We now seek, among 8 lead vacancies, a crystal with a defect formation energy of 1.4 eV, allowing 0.1 eV. The defect formation energy is obtained with MACE-MPA-0 in MACE for one candidate after another.

The table below lists the outward shift of the neighbours of each candidate, as known from earlier calculations.

| candidate | crystal structure | defect | mean outward shift of neighbours (Å) |
|---|---|---|---|
| CaRuPb2O6 | R-3 | Pb vacancy, cell of 29 atoms | 0.181 |
| Y2Pd2Pb | P4/mbm | Pb vacancy, cell of 29 atoms | -0.015 |
| Sr3PbO | Pm-3m | Pb vacancy, cell of 39 atoms | 0.087 |
| SiPbTeC | – | Pb vacancy, sheet, cell of 35 atoms | 0.310 |
| Sr2GaIn2Pb | P3m1 | Pb vacancy, cell of 23 atoms | -0.448 |
| ZrTi2Pb3O9 | P4mm | Pb vacancy (site 3 of 3), cell of 29 atoms | 0.161 |
| PbS | rock salt | Pb vacancy, cell of 31 atoms | 0.066 |
| SnPbTe2 | C2/m | Pb vacancy, cell of 31 atoms | -0.001 |

Within lead vacancies, earlier results show a larger outward shift of the neighbours mostly paired with a higher defect formation energy, and this is what guides the choice here.

For the Pb vacancy in Sr3PbO, the first candidate, the calculation gives a defect formation energy of 3.2 eV. This is too high, so the next candidate should have a smaller outward shift of the neighbours: the Pb vacancy in Y2Pd2Pb, with an outward shift of the neighbours of -0.015 Å. It gives 2.0 eV. Too high. Following the rule of thumb, we choose the Pb vacancy in Sr2GaIn2Pb, whose outward shift of the neighbours of -0.448 Å is smaller, and find 0.9 eV. At this point the search ends without a match. The results so far, together with the rule that guided the search, indicate that the crystal we want should have an outward shift of the neighbours between -0.448 Å and -0.015 Å. None of the untried candidates falls in that range. The closest result came from the Pb vacancy in Sr2GaIn2Pb, at 0.9 eV.